Which of 12 crystals that contain aluminium reaches a formation energy of -0.52 eV/atom, within 0.04 eV/atom? PBE calculations in Quantum ESPRESSO 7.5 test one candidate at a time.

The mean nearest-neighbour distance of every candidate is known from earlier calculations and listed below.

```
candidate  structure  mean nearest-neighbour distance (Å)
AlGa2N3        I-4m2                                1.938
Al3SbAsP        Imm2                                2.488
Al5GaAs6        Pmm2                                2.482
AlAg            R-3m                                2.809
GaAl3N4         P3m1                                1.916
Al4Cu           R-3m                                2.696
CaLaAlO4        I4mm                                2.063
Al5As2P3        Imm2                                2.404
AlB2N3         I-4m2                                1.654
AlInBiAs        Pmm2                                2.647
AlGa6Sb7         R3m                                2.688
LaAl4         I4/mmm                                2.758
```

The choice is guided by earlier results for crystals that contain aluminium: a larger mean nearest-neighbour distance has mostly come with a higher formation energy.

1. The first candidate, AlAg, gives -0.05 eV/atom.
2. This is too high. The next candidate should have a smaller mean nearest-neighbour distance. Al3SbAsP, at 2.488 Å, gives -0.38 eV/atom.
3. A straight line through the last two results puts the target at a mean nearest-neighbour distance of about 2.352 Å. Of those left, Al5As2P3 comes nearest (2.404 Å) and gives -0.57 eV/atom.
4. From the last two results, a straight line points to a mean nearest-neighbour distance near 2.426 Å. Al5GaAs6 is nearest among those left, with 2.482 Å, and gives -0.46 eV/atom.

Search closed without a match. The results so far and the search rule place the wanted crystal at a mean nearest-neighbour distance between 2.404 Å and 2.482 Å, but none of the untried candidates falls in that range. The closest result was that of Al5As2P3, at -0.57 eV/atom.